Which of 12 films with (11-20) faces that contain phosphorus has a work function of 5.478 eV, within 0.080 eV? Candidates were calculated one at a time with PBE in GPAW.

The table below lists the mean nearest-neighbour distance of each candidate, taken from earlier calculations.

| candidate | crystal structure | film | mean nearest-neighbour distance (Å) |
|---|---|---|---|
| ScAl2P3(11-20) | P-6m2 | 7.3 Å | 2.431 |
| Nb2BP(11-20) | P6_3/mmc | 5.0 Å | 2.281 |
| BaAl2P2(11-20) | P6_3/mmc | 6.0 Å | 2.508 |
| Ti2PBr(11-20) | P-6m2 | 6.7 Å | 2.468 |
| In2SbP(11-20) | R-3m | 6.0 Å | 2.750 |
| ZnSiAsP(11-20) | R3m | 9.7 Å | 2.331 |
| Pb2PF(11-20) | R-3m | 6.2 Å | 2.642 |
| B2PN(11-20) | R3m | 4.4 Å | 1.616 |
| BP(11-20) | R-3m | 4.8 Å | 1.798 |
| ZnSnAsP(11-20) | R3m | 6.2 Å | 2.465 |
| Ca2P(11-20) | R-3m | 14.6 Å | 2.786 |
| TaNbP2(11-20) | P-6m2 | 8.3 Å | 2.494 |

The choice was guided by earlier results for films with (11-20) faces that contain phosphorus, in which a larger mean nearest-neighbour distance mostly went with a smaller work function.

For ZnSiAsP(11-20), the first candidate, the work function came out as 4.868 eV. Too low, so the search moved to a smaller mean nearest-neighbour distance, choosing Nb2BP(11-20) at 2.281 Å. It gave 4.149 eV. Against the rule of thumb, Nb2BP(11-20) took the result further from the target. The mean nearest-neighbour distance was clearly not the only factor, and the search continued. Being too low, the result pointed to a smaller mean nearest-neighbour distance. B2PN(11-20) (1.616 Å) was calculated next and gave 5.425 eV. Target met: B2PN(11-20), with 5.425 eV, after three runs.